Finding the biaxial strain in the (001) plane that gives ZrHfGe2O8 (I-4) a chosen minimum direct gap

Using PBEsol in Quantum ESPRESSO 7.5, we look for the biaxial strain in the (001) plane at which ZrHfGe2O8 (I-4) has a minimum direct gap of 4.297 eV, give or take 0.030 eV. The available settings are -1.5, -0.75, 0, +0.75 and +1.5 %. Calculations at any other setting cannot be requested.

At 0 %, the first calculation gives 4.168 eV.

The result lies below the target. A second run at -0.75 % is needed to find the direction, and it gives 4.294 eV.

With that, the target is reached within the tolerance and the workflow stops.